**Reaching a target minimum direct gap in RbCl (CsCl type) by adjusting the biaxial strain in the (110) plane**

We seek the biaxial strain in the (110) plane at which RbCl (CsCl type) has a minimum direct gap of 5.14 eV, to within 0.01 eV. The answer comes from PBE calculations run in GPAW. All calculations start from structures that had been relaxed with PBEsol. The accessible settings are limited to -2.4, -1.2, 0, +1.2 and +2.4 %.

A first run at 0 % gives 5.06 eV.

The result lies below the target. A single run gives no direction, so the next run is at +1.2 %. This yields 4.97 eV.

Fitting a straight line through the last two runs suggests about −1.1 %. At −1.2 %, the nearest available setting, the value is 5.10 eV.

A linear estimate from the last two results points to about −1.9 %. The closest setting that can be used is −2.4 %. It yields 5.14 eV.

With this value the target is reached within the tolerance. The search is complete.